**Matching a target longitudinal speed of sound within a set of crystals that contain nickel**

We sought, among 10 crystals that contain nickel, one with a longitudinal speed of sound of 5.1 km/s, within 0.1 km/s. The longitudinal speed of sound was calculated for one candidate at a time, using EAM in LAMMPS. For each candidate, the table below lists the volume per atom from earlier calculations.

```
candidate	volume per atom (Å³)
Co2Ni3Cu3 (P4mm)	11.3
Al2Ni5Pt (R-3m)	12.4
Ni3Pd (R-3m)	12.1
Ni3Au (Imm2)	12.5
FeCo2Ni (P4mm)	11.2
Fe3Ni2Pd (C2/m)	12.0
FeNi2 (Pmmm)	10.5
FeCo2Ni4Pd (P-4m2)	11.6
Fe2Ni5Pd4Pt (Pm)	12.7
FeNi2Pt (Imma)	11.6
```

In earlier results for crystals that contain nickel, those with a larger volume per atom were mostly found to have a lower longitudinal speed of sound, and the candidates were selected accordingly.

The first candidate, Fe3Ni2Pd, gives a longitudinal speed of sound of 4.8 km/s. The result falls short of the target. Moving to a smaller volume per atom, we calculated FeCo2Ni4Pd (11.6 Å³) and obtained 5.1 km/s. Since its value matches the target of 5.1 km/s within the tolerance, this crystal is the one that was looked for.